Among 12 crystals that contain hydrogen, one with a minimum direct gap of 3.705 eV, within 0.100 eV, is sought. The minimum direct gap is calculated for one candidate at a time at the PBE+D3(BJ) level with CP2K 2026.2. The crystal structures were not relaxed in these calculations but taken from a prior relaxation with r2SCAN. The candidates are listed below together with their known mean atomic masses.

```
candidate,structure,mean atomic mass (u)
CaH2,Pnma,14.0
BaH2,P6_3/mmc,46.4
BaH2,Pnma,46.4
Na2H3CO4F,P2_1/m,13.1
BaH2,rutile,46.4
CaH2CClO3,C2/m,17.2
Ba3SrH6Se12N2,P-6,61.7
CaH2,rutile,14.0
PbP2H5CI3,Amm2,55.6
CaH2,P6_3/mmc,14.0
SnP2H5CI3,Amm2,48.2
GeP2H5CI3,Amm2,44.4
```

The choice of candidates is guided by earlier results for crystals that contain hydrogen, in which those with a higher mean atomic mass mostly show a smaller minimum direct gap. A value of 1.258 eV is obtained for SnP2H5CI3, the first candidate. The result lies below the target, and the next candidate is therefore CaH2 (Pnma), whose mean atomic mass is lower at 14.0 u. A value of 3.731 eV is obtained. The target of 3.705 eV is thus met by this crystal, and no further candidates were examined.